The task is to find the biaxial strain in the (100) plane at which the density of Sr2RuSnO6 (I4/m) reaches 6.26 g/cm³, to within 0.01 g/cm³. Calculations with MACE-MPA-0 in MACE 0.3.16 are used to answer it. Only the settings -1.6, -0.8, 0, +0.8 and +1.6 % are available for calculation.

The initial run was made at +1.6 % and gave 6.06 g/cm³. The value so far is too low. Since stretching a crystal usually lowers its density, the next setting is +0.8 %, on the side this indicates. It gives 6.11 g/cm³. Drawing a straight line through the two most recent results puts the target near -1.60 %. At -1.6 %, the closest available setting, the result is 6.26 g/cm³. That lies within tolerance, and no further runs are needed.